Using r2SCAN+rVV10 in the unnamed code, candidates among 9 crystals that contain zinc are calculated one by one until one has a band gap within 0.200 eV of 1.924 eV. For all candidates, the mean atomic mass is given below:

\begin{tabular}{lrr}
\hline
candidate & structure & mean atomic mass (u) \\
\hline
TiZn2Ni2SiO8 & Imm2 & 32 \\
HfTiZn2O6 & R3 & 45 \\
ZnPd5Se & P4/mmm & 97 \\
SrZnF4 & Cmc2\_1 & 38 \\
Mg2ZnO3 & Immm & 27 \\
ZrZnO3 & R-3 & 41 \\
ZnO & P4/nmm & 41 \\
Zn2HgSe3 & P1 & 95 \\
Zn5TeSe3S & Imm2 & 72 \\
\hline
\end{tabular}

Since earlier results for crystals that contain zinc mostly pair a higher mean atomic mass with a smaller band gap, this trend directs the search. Starting with ZnPd5Se, the result is 0.000 eV. Since the value is too low, the search moves to a lower mean atomic mass. The choice is Zn5TeSe3S (72 u), which gives 1.603 eV. Below the target: a lower mean atomic mass is needed, and HfTiZn2O6, at 45 u, gives 3.487 eV. Final answer: not found. The search aimed at 1.924 eV and was guided by a rule which, with the results in hand, puts the required mean atomic mass between 45 u and 72 u. Every untried candidate lies outside this range. Over the three runs, the closest result was 1.603 eV, for Zn5TeSe3S.